We want the biaxial strain in the (001) plane at which the band gap of Zr3HfO8 (P-42m) comes to 3.865 eV, give or take 0.020 eV. Calculations with LDA in Quantum ESPRESSO 7.5 should tell us. The crystal structures had been relaxed beforehand with PBEsol. We can run the calculations at -1, 0, +1 and +2 % and at no other settings.

First up is 0 %, giving 4.062 eV. That is too high, and one run does not show which way to move, so the second run goes at -1 %. It gives 4.128 eV.

The step took us further from the target, so next is +1 %, on the opposite side. It comes out at 3.853 eV. That result is within the tolerance, which wraps up the search after three runs.